For Nb4N3 (I4/mmm), we want the biaxial strain in the (110) plane that gives a density of 8.165 g/cm³ within 0.010 g/cm³. Calculations with PET-OMat-S in UPET settle this. We can run the calculations at -1.5, -0.75, 0, +0.75 and +1.5 %, and at no other settings.

The search begins with a run at 0 %, which gives 8.040 g/cm³. So far the result is too low, and stretching a crystal usually lowers its density. That points to -1.5 % as the next setting. It gives 8.168 g/cm³. That is within the tolerance, which ends the search after two runs.